## Which of the crystals that contain barium has the effective hole mass we need

Goal: find, among 8 crystals that contain barium, a crystal whose effective hole mass is 0.710 mₑ give or take 0.060 mₑ. Method: LAK, code: VASP, one crystal per run. We did not relax the structures again here. They come from an earlier relaxation with PBE.

The following table collects the band gap of the candidates from earlier calculations.

```
candidate              band gap (eV)
Ba3SrNb2O9 (P6_3/mmc)           3.95
BaMgSe2 (R-3m)                  2.36
Ba3Ti2SnO9 (P4/mmm)             2.25
BaHfAl2O6 (P4/mmm)              2.52
Ba2Hf2N3Cl3 (P-4m2)             0.66
Ba2Hf2H3N3 (P-4m2)              1.90
Ba3HfTi2O9 (P4mm)               2.23
BaTiSnPbO6 (Aem2)               3.41
```

Earlier results tell us that for crystals that contain barium, the effective hole mass is mostly larger when the band gap is larger. That guides the choice here.

The first candidate is Ba2Hf2N3Cl3. Its effective hole mass comes out as 0.631 mₑ.

The result is below the target. We move to a larger band gap and pick Ba2Hf2H3N3 (1.90 eV), which gives 0.750 mₑ.

This is close enough to the target of 0.710 mₑ, and the search ends with this crystal after two runs.